The question is at which pressure the lattice parameter c of Ru (hcp) reaches 4.2407 Å, within 0.0020 Å. Calculations with PBEsol in the unnamed plane-wave code answer it. Only the settings 0, 2.5, 5, 7.5 and 10 GPa are available for runs.

The first run is made at 5 GPa. It gives 4.2329 Å. Status: the value is too low. Known relation: pressure usually shortens the lattice parameters. Next setting: 0 GPa. Result: 4.2508 Å. A linear estimate from the last two runs gives about 2.8 GPa. The closest setting available is 2.5 GPa. The run there gives 4.2417 Å. With 4.2417 Å, the run at 2.5 GPa matches the target of 4.2407 Å. No further runs are needed.